A target band gap among crystals that contain sodium

The goal is to find, among 12 crystals that contain sodium, a crystal whose band gap is 0.542 eV to within 0.100 eV. The band gap was computed with SCAN in VASP 6.6.1, candidate by candidate.

The table lists the mean atomic mass of each candidate, which was known beforehand:

| candidate | structure | mean atomic mass (u) |
|---|---|---|
| Na6SbAsO8 | P23 | 28.91 |
| KNaNb2O6 | Pmm2 | 34.39 |
| NaNbO3 | R3m | 32.78 |
| NaCdCuTe2 | P-4m2 | 90.83 |
| NaLaTa2O6 | Fm-3m | 61.98 |
| NaRhO2 | R-3m | 39.47 |
| K3NaTe2 | P-4m2 | 65.91 |
| BaNa2SiTe4 | I-42m | 90.22 |
| NaMg14Ta | P-6m2 | 34.01 |
| Na2Be2SbAs | P-6m2 | 43.45 |
| KNa3Te2O6 | P-3 | 38.27 |
| NaCuHgTe2 | P-4m2 | 108.47 |

For crystals that contain sodium, earlier results suggest that those with a higher mean atomic mass mostly have a smaller band gap. That helps narrow down which candidate to try.

NaNbO3 comes first, at 2.707 eV. That's too high, so next is a crystal with a higher mean atomic mass: K3NaTe2, at 65.91 u. It gives 2.473 eV. That's above the target. Next is NaCdCuTe2, whose mean atomic mass is higher at 90.83 u, and it gives 0.556 eV. This crystal fits 0.542 eV, which means the search is over after three runs.